Which of the crystals that contain yttrium has the band gap I am after

I want to find which of 10 crystals that contain yttrium has a band gap of 0.6 eV, within 0.1 eV. I calculate the band gap for one candidate at a time with LDA in CP2K 2026.2. The volume per atom for every candidate is known from previous runs. Here they are:

| candidate | volume per atom (Å³) |
|---|---|
| Y6GaPbC2 (P4/mmm) | 21.792 |
| YNiBi (half-Heusler) | 21.000 |
| YInTeSe (R3m) | 28.627 |
| YGaSn (P-62m) | 21.788 |
| Y2MgP2Br2 (R3m) | 27.173 |
| Y2ScAlN4 (Pmm2) | 13.790 |
| YAl2InN4 (C2/m) | 10.602 |
| YAg2B2C (I4/mmm) | 13.066 |
| YScIn2N4 (C2/m) | 12.375 |
| Y2ZnHg (Heusler) | 22.475 |

Previous results for crystals that contain yttrium link a larger volume per atom with a smaller band gap in most cases, and I choose the next candidate with that in mind.

First run: Y6GaPbC2, with a band gap of 0.0 eV. To bring the value up I chose Y2ScAlN4, whose volume per atom of 13.790 Å³ is smaller. Its result is 0.6 eV. This is within tolerance, so the search ends here after two runs.